The aim is to find the thickness of a film with (110) faces at which the mean nearest-neighbour distance of ZnBeSe2 (I-42d) reaches 2.2457 Å, to within 0.0030 Å. This is determined from calculations with PBE in VASP. Runs can be carried out at 3.9, 5.8, 7.8 and 9.7 Å, and nowhere in between.

The initial calculation, at 9.7 Å, returns 2.2687 Å. A value above the target from the first run, taken at an end of the range, leaves only one direction open. Next in that direction is 5.8 Å, with a result of 2.2452 Å. As this is within the tolerance around the target, the search ends.